At which pressure does the density of NbSbO4 (Cmmm) come to 5.96 g/cm³, within 0.02 g/cm³? This was determined from PBEsol calculations in Quantum ESPRESSO. Only a fixed set of settings can be used for the runs, namely 0, 4, 8 and 12 GPa.

The initial run was done at 0 GPa and yields 5.80 g/cm³. The value so far is too low. Since pressure raises the density, the next run uses 8 GPa, which gives 6.08 g/cm³. The linear estimate based on the last two points is about 4.6 GPa. Since 4 GPa is the nearest setting that can be used, it was run next and yields 5.95 g/cm³. This falls within the tolerance, so the search is complete after three runs.

The runs are summarized in the following table, in chronological order.

```
pressure (GPa)  density (g/cm³)
0                          5.80
8                          6.08
4                          5.95
```